Looking among 9 crystals of space group R3 for a mean nearest-neighbour distance of 1.89 Å within 0.02 Å. Mean nearest-neighbour distance is calculated for one candidate at a time, with vdW-DF-cx in SIESTA 5.4.2.

Known mean atomic mass of the candidates:

| candidate | mean atomic mass (u) |
|---|---|
| Sc2GaInS6 | 46.68 |
| InCuSn2O6 | 51.18 |
| Al3GaO6 | 24.67 |
| Ga6AsP5 | 54.01 |
| TiAl3O6 | 22.48 |
| Mg2HfGeSe6 | 77.36 |
| TiIn3O6 | 48.83 |
| ScAl2InO6 | 30.97 |
| LaYScAlO6 | 39.57 |

For crystals of space group R3, earlier results link a higher mean atomic mass mostly to a larger mean nearest-neighbour distance, which guides the next choice.

1. Beginning with Mg2HfGeSe6, the result is 2.63 Å.
2. To bring the result down, ScAl2InO6 was tried, having a lower mean atomic mass of 30.97 u. It gives 1.94 Å.
3. The last two results, joined by a straight line, reach the target at a mean atomic mass of approximately 27.61 u. The next candidate is therefore Al3GaO6 (24.67 u), giving 1.88 Å.

This crystal meets the target of 1.89 Å within tolerance. Search ends.